Search over biaxial strain in the (100) plane for a target band gap in Cd2HgF6 (Immm)

At which biaxial strain in the (100) plane does the band gap of Cd2HgF6 (Immm) reach 2.01 eV, within 0.01 eV? Calculations with LDA in SIESTA answer this. At settings other than -2, -1, 0, +1 and +2 %, no runs can be done.

First run: +2 %, giving 1.97 eV.
Too low: that was the outcome of the first run, made at the end of the available range. With the search now confined to one side, +1 % is tried next and gives 2.01 eV.
The target of 2.01 eV is met within the tolerance, and the search is complete after two runs.